Using LDA in SIESTA 5.4.2, I search for the pressure that gives Ga4Te3S3 (Immm) a mean nearest-neighbour distance of 2.607 Å, with a tolerance of 0.002 Å. Only the following settings can be used for a run: 0, 1, 2 and 4 GPa.

The first run, at 4 GPa, gives 2.584 Å. So far the result has been too low. Pressure usually brings the atoms closer together, which is why I chose 2 GPa for the next run. The result was 2.603 Å.

Moving the same way again, I run at 1 GPa, since the last step did not go far enough. The result is 2.614 Å. Between the neighbouring settings 1 GPa and 2 GPa the result passes 2.607 Å, but it lands within the tolerance at neither. The nearest result is 2.603 Å, at 2 GPa. A straight-line estimate places the target at about 1.6 GPa.